The task is set for SrF2 (fluorite). At which biaxial strain in the (110) plane does its band gap come to 6.914 eV, within 0.008 eV? Calculations with PBEsol in Elk are used to answer this. The runs are limited to -1.5, -0.75, 0, +0.75 and +1.5 %.

First, 0 % is tried. It gives 6.870 eV. Too low a value is obtained. One run does not show the direction. A second run is therefore made at +1.5 %, with 6.754 eV.

By a linear estimate, about -0.57 % is needed. This is rounded to -0.75 %. There, 6.891 eV is obtained. The last step went the right way, but not far enough. So -1.5 % is tried, further on. It gives 6.910 eV. With this, the tolerance is met after four runs. No further runs are made.